## Search over biaxial strain in the (0001) plane for a given volume per atom of Ga5InN6 (P3m1)

This search determines the biaxial strain in the (0001) plane that gives Ga5InN6 (P3m1) a volume per atom of 11.849 Å³ within 0.020 Å³. Each run is an r2SCAN calculation in the unnamed code. The available settings are limited to -1, -0.5, 0, +0.5 and +1 %.

The first run, at 0 %, gives 12.038 Å³. The value so far is too high. Since stretching a crystal usually gives it more volume, the next setting is -1 %, which gives 11.857 Å³. This meets the target within the tolerance. The search ends after two runs.